A search among crystals of three elements for a given effective hole mass

Among 11 crystals of three elements, one with an effective hole mass of 1.4 mₑ, within 0.1 mₑ, is sought. Calculations with v2-sregTM in VASP are run one candidate at a time. Relaxation of the structures was done earlier, with r2SCAN.

The band gap of every candidate is known from earlier calculations. We list them below.

| candidate | structure | band gap (eV) |
|---|---|---|
| Ga5SbAs4 | Imm2 | 0.48 |
| HfSnO3 | R3m | 2.78 |
| HfPdGe | half-Heusler | 0.54 |
| Al5SbAs4 | Imm2 | 1.06 |
| V2MoO8 | Cmm2 | 0.92 |
| Ta2MoO8 | Cmm2 | 1.39 |
| YGaO3 | R3c | 4.18 |
| Nb2MoO8 | Cmm2 | 1.41 |
| HfGeO3 | R3m | 3.67 |
| TiPdGe | half-Heusler | 0.64 |
| Zn2TeSe | P3m1 | 0.85 |

For crystals of three elements, earlier results link the band gap and the effective hole mass. A larger band gap mostly means a larger effective hole mass. The choice of candidates follows this rule.

1. We start with Ga5SbAs4, which gives 0.1 mₑ.
2. The result is below the target. The next choice is HfSnO3, with a larger band gap of 2.78 eV. It gives 0.9 mₑ.
3. Since the value is too low, we move to a larger band gap. The candidate is HfGeO3 (3.67 eV), which gives 1.4 mₑ.

This matches the target of 1.4 mₑ. The search stops with this crystal.